# Finding the pressure that gives TaVS5 (Pmm2) the wanted lattice parameter b

At what pressure does TaVS5 (Pmm2) reach a lattice parameter b of 8.051 Å, within 0.010 Å? To find out, I run calculations with LDA in VASP. Runs are possible only at the following settings: 0, 3, 6 and 9 GPa.

First run: at 0 GPa, the value is 8.204 Å.

The value so far is too high. Since pressure usually shortens the lattice parameters, the next run moves to 6 GPa, which gives 7.981 Å.

The straight line through the two latest points crosses the target at roughly 4.1 GPa. At 3 GPa, the nearest setting, the value is 8.052 Å.

This lies within the tolerance of the target, so the search ends here.